The question is which biaxial strain in the (111) plane gives ZnCu (CsCl type) a density of 8.828 g/cm³, within a tolerance of 0.020 g/cm³. Each step is a calculation with PBEsol, carried out in the unnamed plane-wave code. Runs are available at -1, 0, +1 and +2 % and at no other settings.

The first run, at 0 %, gives 8.693 g/cm³. So far the result is too low. Physics offers a guide here: stretching a crystal usually lowers its density. Following that hint, the next run uses -1 % and yields 8.821 g/cm³. That falls inside the tolerance, which brings the search to a close.